**Finding the pressure at which Al3Ga3AsP5 (P1) reaches a chosen change in volume per atom**

The aim here is to find the pressure at which the change in volume per atom of Al3Ga3AsP5 (P1) reaches -0.7 %, within 0.1 %. This is done with calculations using PBE in VASP 6.6.1. Only a fixed set of settings is available for the runs, namely 0.5, 1, 1.5 and 2 GPa.

The value at 2 GPa, the first setting tried, is -2.4 %.

Since the first result was too low and it came from the setting at the very end of the range, the search had to move in the only direction left. This led to 1.5 GPa, which gave -1.9 %.

A linear estimate from the last two runs gives about 0.30 GPa. The next run is therefore made at 0.5 GPa, the nearest available setting, and gives -0.6 %.

Since this lies within the tolerance, no further runs are needed.

Below, the runs are shown together in one table, in the same order as they were carried out.

| pressure (GPa) | change in volume (%) |
|---|---|
| 2 | -2.4 |
| 1.5 | -1.9 |
| 0.5 | -0.6 |